## Control of volume per atom in ZrHfTiRuN4 (P2/m) by biaxial strain in the (001) plane

Calculations with PBEsol in VASP are used to find the biaxial strain in the (001) plane that brings the volume per atom of ZrHfTiRuN4 (P2/m) to 10.64 Å³ within 0.02 Å³. Only the following settings can be evaluated: 0, +1.5, +3 and +4.5 %.

The search begins at 0 %, which gives 10.49 Å³. With the result too low, the next setting is chosen on the side indicated by physics: stretching a crystal usually gives it more volume. The run at +1.5 % returns 10.64 Å³. This is within the tolerance of the target, and the search ends.